For AlSb (zinc blende), the pressure was sought at which the band gap equals 1.21 eV, within 0.01 eV. The answer was obtained from PBE+D3(BJ) calculations in GPAW. All structures used here had first been relaxed with PBEsol. No runs can be made at settings other than 0, 2, 4 and 8 GPa.

The first run, at 0 GPa, gave 1.27 eV. Since the first run already used an extreme setting and its value came out too high, the search could only continue in one direction. The next run was made at 4 GPa, which gave 1.16 eV. A linear estimate from the last two runs puts the target at about 2.2 GPa, so the nearest setting available, 2 GPa, was used next. It gave 1.21 eV. With this result the target of 1.21 eV is reached within the tolerance, and the search was ended after three runs.